### Selecting one of the crystals of space group Cmmm by its density

This experiment searches 10 crystals of space group Cmmm for a density of 13.161 g/cm³, allowing 0.300 g/cm³ either way. Each candidate is calculated separately with PBEsol, using SIESTA.

Known values of the mean atomic mass for the candidates are as follows.

```
candidate    mean atomic mass (u)
Nb2W2CN3                    75.94
W2S3O3                      63.98
VCoO4                       28.98
RuSO                        49.71
Y2PF3                       44.30
ZrV2W3                     124.10
TiTa                       114.41
TaVO5                       44.56
Hf3SnO8                     65.18
Zn2CdCo6Si3                 56.75
```

A guide for the search comes from earlier results for crystals of space group Cmmm. Within this group, a higher mean atomic mass mostly goes with a higher density.

The first candidate is TiTa, with a density of 11.097 g/cm³. Because the last result falls short of the target, ZrV2W3 is taken next for its higher mean atomic mass of 124.10 u. Its result is 13.219 g/cm³. The result matches the target of 13.161 g/cm³ within the tolerance, and this crystal is the one sought. The search ends after two runs.